**CdSe (rock salt): finding the strain along [001] under uniaxial stress that gives the wanted density**

The question is at what strain along [001] under uniaxial stress the density of CdSe (rock salt) reaches 7.107 g/cm³, to within 0.005 g/cm³. It is answered by calculations with OFR2 in VASP. Only -1.5, -0.75, 0, +0.75 and +1.5 % are on offer as run settings.

We begin at 0 %, which gives 7.083 g/cm³. -1.5 % was chosen next because stretching a crystal usually lowers its density and the last value was too low. It comes out at 7.132 g/cm³. On a straight line through the last two results, the target would lie at about -0.73 %. The nearest setting to hand is -0.75 %. It gives 7.108 g/cm³. That is within the tolerance of the target, so the search stops here after three runs.

Table of runs below, listed in the order they were carried out.

| strain (%) | density (g/cm³) |
|---|---|
| 0 | 7.083 |
| -1.5 | 7.132 |
| -0.75 | 7.108 |